Finding the pressure that gives Mg2Ge (antifluorite) a target mean nearest-neighbour distance

Which pressure gives Mg2Ge (antifluorite) a mean nearest-neighbour distance of 2.750 Å, within 0.003 Å? We address this with PBE calculations in VASP 6.6.1. Calculations are available only at 0, 1.5, 3 and 4.5 GPa.

At 0 GPa, the first calculation yields 2.777 Å. The current result is too high. It is known that pressure usually brings the atoms closer together. This points to 1.5 GPa, which yields 2.751 Å. This agrees with the target within the tolerance, and the search ends.